Which of the crystals of two elements reaches a target Young's modulus

The question is which of 13 crystals of two elements has a Young's modulus of 159 GPa, to within 7 GPa. We answer it with MACE-MPA-0 calculations in MACE 0.3.16, one candidate at a time. The following table gives the volume per atom of each candidate as obtained in earlier calculations.

```
candidate             volume per atom (Å³)
TaMo2 (Cmcm)                         16.43
Ni7Pd (Fm-3m)                        11.56
MnNi (CsCl type)                     12.63
Si3Sn (P-4m2)                        23.98
LaMg (CsCl type)                     31.16
MnFe3 (P2/m)                         11.36
ScS (rock salt)                      17.61
Mg2Pt (antifluorite)                 20.40
Fe7Pt (Cmmm)                         12.55
Al7Co (Pmmm)                         15.09
In2Pt (antifluorite)                 22.65
SmGd (NiAs type)                     33.15
MnFe2 (I4/mmm)                       10.95
```

Earlier results for crystals of two elements show that those with a larger volume per atom mostly have a lower Young's modulus, and this trend guides the choice among the candidates.

The search begins with LaMg, which yields 57 GPa. Being below the target, this points to a crystal with a smaller volume per atom, and In2Pt, at 22.65 Å³, yields 74 GPa. The value falls short of the target, and we choose Al7Co, whose volume per atom is smaller at 15.09 Å³. It gives 82 GPa. To bring the value up, we select MnFe2, whose volume per atom of 10.95 Å³ is smaller, and obtain 164 GPa. This crystal is the one sought, and the search ends.